**Finding the pressure at which Ni2PtSi2Ge (Pmm2) reaches a target lattice parameter c**

We want a lattice parameter c of 14.3216 Å for Ni2PtSi2Ge (Pmm2), within 0.0070 Å. The setting to change is the pressure. All runs are PBEsol calculations in the unnamed plane-wave code. We can only run the calculation at 0, 4, 8 and 16 GPa. No other settings are available.

At 8 GPa, the first run gives 14.3940 Å.

The last run gives a value that is too high. The next setting follows from the fact that pressure usually shortens the lattice parameters. It is 16 GPa, and it gives 14.3232 Å.

The result lies within the tolerance of the target value. We stop.